The question is which of 9 crystals that contain yttrium reaches a refractive index of 2.95, to within 0.04. Each candidate is calculated separately with r2SCAN+D3(BJ)-ATM, using the unnamed code. Before these calculations, the structures had been relaxed with r2SCAN, which is a different method. Each candidate's band gap is known from earlier calculations. The values are:

| candidate | structure | band gap (eV) |
|---|---|---|
| LuYO3 | C2/m | 4.730 |
| YNbO4 | C2/m | 3.837 |
| YCuO2 | R-3m | 2.913 |
| Li2YSbTe4 | P2/m | 1.119 |
| Y2O3 | P-3m1 | 4.687 |
| Li2YSbTe2Se2 | P2/m | 0.894 |
| La2YCu3O6 | C2/m | 2.800 |
| Li2YSbSe4 | P2/m | 1.371 |
| YScSi2O7 | C2 | 5.294 |

The choice is guided by earlier results for crystals that contain yttrium. In these, the crystals with a larger band gap mostly have a lower refractive index. First, La2YCu3O6 is calculated. The result is a refractive index of 2.15. The value is short of the target, so a crystal with a smaller band gap comes next. For Li2YSbTe2Se2, with 0.894 eV, the result is 3.08. Linear estimate: a band gap of about 1.160 eV. Nearest candidate left: Li2YSbTe4, with 1.119 eV. Result: 3.32. For Li2YSbTe4, the value went the wrong way, contrary to the rule of thumb. This shows that the band gap is not the only factor. We continue. To lower the result, we choose a larger band gap. The candidate Li2YSbSe4 (1.371 eV) gives 2.92. The result lies within the tolerance around the target, which makes this crystal the answer to the search.